Search for a chosen minimum direct gap among crystals that contain copper

A minimum direct gap of 2.81 eV, within 0.05 eV, is sought among 10 crystals that contain copper. Candidates are calculated one after another with r2SCAN+D3(BJ) in the unnamed code.

The following table shows the mean nearest-neighbour distance for each candidate, taken from earlier calculations.

```
candidate           mean nearest-neighbour distance (Å)
InCuO2 (P6_3/mmc)                                  1.91
GaCuO2 (P6_3/mmc)                                  1.88
TaCu3Se4 (P-43m)                                   2.43
Cu2Bi2SeSO2 (P4mm)                                 2.35
Ti2AlCuO6 (R3)                                     1.89
MgCu2SiS4 (I-42m)                                  2.21
LiCuS (P6_3/mmc)                                   2.40
AlCuO2 (P6_3/mmc)                                  1.87
CuScO2 (R-3m)                                      1.89
GaInCu2O4 (P-3m1)                                  1.90
```

Earlier results for crystals that contain copper show that those with a larger mean nearest-neighbour distance mostly have a smaller minimum direct gap. This trend guided the choice of candidates.

First, GaInCu2O4 is tried. It gives a minimum direct gap of 1.54 eV. This lies below the target. A smaller mean nearest-neighbour distance is needed. AlCuO2 has 1.87 Å and gives 2.81 eV. This crystal is therefore the one sought.